# Finding the biaxial strain in the (0001) plane at which GeSn (R3m) reaches a target volume per atom

The question: at which biaxial strain in the (0001) plane does the volume per atom of GeSn (R3m) reach 29.9 Å³, within 0.1 Å³? We answer it with PBE+D3 calculations in CP2K. The available settings are -1.6, -0.8, 0, +0.8 and +1.6 %. No other values can be run.

The first run is at 0 %. It gives 30.3 Å³. So far the value is too high. Physics helps here: stretching a crystal usually gives it more volume. The next run therefore uses −1.6 % and gives 29.6 Å³.

The last two runs define a straight line. It meets the target at roughly −0.91 %. At −0.8 %, the nearest setting, we get 29.9 Å³. The result lies within the tolerance, so the search is over.